At which biaxial strain in the (0001) plane does the volume per atom of Al2SeS (P-6m2) reach 22.873 Å³, within 0.070 Å³? Calculations with PBE+D3(BJ) in VASP are used to answer this question. Calculations are available only at the following settings: 0, +1.5, +3 and +4.5 %.

Starting at +4.5 % gives a value of 24.347 Å³. It is well established that stretching a crystal usually gives it more volume. As the current result was too high, the setting +1.5 % was the sensible next choice, and it returned 23.379 Å³. The two latest results, joined by a straight line, suggest about -0.1 %. At 0 %, the closest available value, the calculation gives 22.881 Å³. The result falls within the tolerance, which concludes the search.